Goal: find the strain along [100] under uniaxial stress at which Al2GaIn3N6 (Cm) has a band gap of 0.758 eV (±0.006 eV). All runs used PBEsol in ABINIT 10.8.3. Runs are only available at -3, -2, -1 and 0 %.

I started at 0 % and got 0.792 eV.

The value from the first run, at the edge of the available settings, is too high. That leaves one direction only, and -1 % gives 0.762 eV.

That meets the target of 0.758 eV within the tolerance, so no further runs are needed.